**A search of films with (100) faces that contain tellurium for a given electron affinity**

This experiment searches 15 films with (100) faces that contain tellurium for an electron affinity of 3.40 eV, allowing 0.04 eV either way. Each candidate is calculated separately with PBE, using Quantum ESPRESSO 7.5. For each candidate, the table lists the band gap obtained in earlier calculations.

```
candidate,crystal structure,film,band gap (eV)
GaTlTeSe(100),P4/mbm,8.5 Å,0.81
Cd5TeSe4(100),I-4m2,6.7 Å,1.24
Cd3TeSeS(100),Imm2,4.4 Å,1.60
Zn5TeSe2S2(100),I-4m2,6.1 Å,1.46
Zn3Te2S(100),I-4m2,6.3 Å,1.38
Ba4In2Te2S5(100),P4/mbm,8.5 Å,2.04
MgCd4TeS4(100),I-4m2,4.3 Å,1.57
InTe(100),I4/mcm,4.3 Å,0.61
Pb5Te4Se(100),C2/m,19.8 Å,0.79
Pb5TeS4(100),C2/m,12.4 Å,0.81
ZnCd2Te3(100),I-4m2,4.6 Å,1.95
Zn4CdTe4S(100),Imm2,8.7 Å,1.72
ZnHg4Te5(100),I-4m2,9.3 Å,0.66
Cd2HgTe2Se(100),I-4m2,9.2 Å,0.87
In2TeS(100),Pmn2_1,4.3 Å,1.13
```

Earlier results for films with (100) faces that contain tellurium show that those with a larger band gap mostly have a smaller electron affinity. This guides the choice of the next candidate. We start with InTe(100). Its electron affinity comes out as 4.34 eV. Because the last result exceeds the target, Cd3TeSeS(100) is taken next for its larger band gap of 1.60 eV. Its result is 3.78 eV. The result lies above the target, which points to a larger band gap. The next candidate is Ba4In2Te2S5(100), with 2.04 eV, and it gives 2.86 eV. From the last two points, a straight line suggests a band gap of about 1.78 eV. Among those left, Zn4CdTe4S(100) is closest at 1.72 eV. Its result is 3.71 eV. A straight line through the last two results puts the target at a band gap of about 1.84 eV. Of the remaining candidates, ZnCd2Te3(100) comes nearest (1.95 eV), and it gives 3.39 eV. With this the search is complete. This crystal meets the target of 3.40 eV within the tolerance.